To find which of 9 crystals that contain hafnium reaches a maximum zone-centre phonon frequency without LO shift of 342 cm⁻¹ to within 10 cm⁻¹, candidates were calculated in turn using PET-MAD-S 1.6 as implemented in UPET 0.3.1. The candidates and their volume per atom, as known from earlier calculations, are set out below.

```
candidate  structure  volume per atom (Å³)
HfWO4             Pc                10.944
ZrHfMo2C4       C2/m                11.438
ZrHf7Si8        Pmmm                17.654
HfAuGe        I4/mmm                18.036
Hf2N2O        I4/mmm                17.420
HfSO           P2_13                15.227
Hf2CN          P-3m1                12.027
Hf2NbVSi4       Pmmm                15.980
Hf8C5           R-3m                15.158
```

Among crystals that contain hafnium, a larger volume per atom has in earlier results mostly gone with a lower maximum zone-centre phonon frequency without LO shift, which served as a guide in choosing the next candidate.

Starting with Hf8C5, the calculation gives a maximum zone-centre phonon frequency without LO shift of 639 cm⁻¹.

Too high a value calls for a larger volume per atom, so ZrHf7Si8, with 17.654 Å³, follows and gives 342 cm⁻¹.

Its result meets the target of 342 cm⁻¹ within the tolerance, which identifies it as the crystal sought.